I want to find the strain along [110] under uniaxial stress at which CaTiO3 (I4/mcm) has a mean nearest-neighbour distance of 2.0304 Å, to within 0.0008 Å. The runs use r2SCAN in VASP 6.6.1. The calculations can be set up at -3, -2, -1 and 0 %, and at no other settings.

First run: at −2 %, the value is 2.0354 Å. The value so far is too high. Since stretching a crystal usually moves its atoms apart, the next run moves to −3 %, which gives 2.0300 Å. The target of 2.0304 Å is now met within the tolerance, so the search ends after two runs. To reach exactly 2.0304 Å, the interpolation between runs suggests about −2.93 %.